Finding the biaxial strain in the (0001) plane that gives SrCeO3 (P3m1) a chosen band gap

At what biaxial strain in the (0001) plane does the band gap of SrCeO3 (P3m1) come to 1.87 eV, give or take 0.01 eV? This search answers the question with PBEsol calculations run in FLEUR MaX-R8.1. The structures were not relaxed with the method used for these calculations. They come from an earlier relaxation with PBE. Runs are available at 0, +0.8, +1.6 and +2.4 % and at no other settings.

The search opens with a run at 0 %, which gives 1.91 eV.

With the first run at a limit of the range and its value too high, the remaining choices all lie on one side. The run at +1.6 % yields 1.83 eV.

The linear estimate from the last two runs is about +0.80 %. The nearest setting we can use is +0.8 %, and it gives 1.87 eV.

This is within the tolerance, so the search is complete.